**Ionisation energy among films that contain strontium**

This section looks for an ionisation energy of 4.405 eV, to within 0.100 eV, among 10 films that contain strontium. The ionisation energy of each candidate is computed separately with r2SCAN in VASP 6.6.1. The structures used here had been relaxed with PBEsol in a previous step. For each candidate, the band gap from earlier calculations is given in the table.

<table>
<tr><th>candidate</th><th>crystal structure</th><th>film</th><th>band gap (eV)</th></tr>
<tr><td>Sr2Ca2H7Br(010)</td><td>–</td><td>14 Å, Br at the surface</td><td>3.6</td></tr>
<tr><td>SrCd2SbAs(11-20)</td><td>–</td><td>9 Å, As at the surface</td><td>0.9</td></tr>
<tr><td>BaSrCl4(101)</td><td>P4/mmm</td><td>8.2 Å</td><td>5.9</td></tr>
<tr><td>Cs5Sr2Sb3(100)</td><td>I4/mmm</td><td>11.7 Å</td><td>0.4</td></tr>
<tr><td>SrZn2Sb2(11-20)</td><td>P-3m1</td><td>4.5 Å</td><td>1.5</td></tr>
<tr><td>SrO(110)</td><td>rock salt</td><td>5.4 Å</td><td>1.5</td></tr>
<tr><td>SrCd2Sb2(11-20)</td><td>–</td><td>9 Å, Sb at the surface</td><td>1.0</td></tr>
<tr><td>SrZrO3(100)</td><td>Pnma</td><td>5.8 Å</td><td>3.9</td></tr>
<tr><td>SrCuSb(11-20)</td><td>P6_3/mmc</td><td>4.5 Å</td><td>1.3</td></tr>
<tr><td>SrCaPBr(110)</td><td>–</td><td>9 Å, Ca at the surface</td><td>0.9</td></tr>
</table>

The choice is guided by earlier results for films that contain strontium, in which a larger band gap mostly coincides with a higher ionisation energy. The first candidate is SrCd2Sb2(11-20), with an ionisation energy of 4.108 eV. This is too low, so a crystal with a larger band gap is next: SrZn2Sb2(11-20), with a band gap of 1.5 eV. It gives 4.389 eV. The crystal matches the target value 4.405 eV within the tolerance, which ends the search.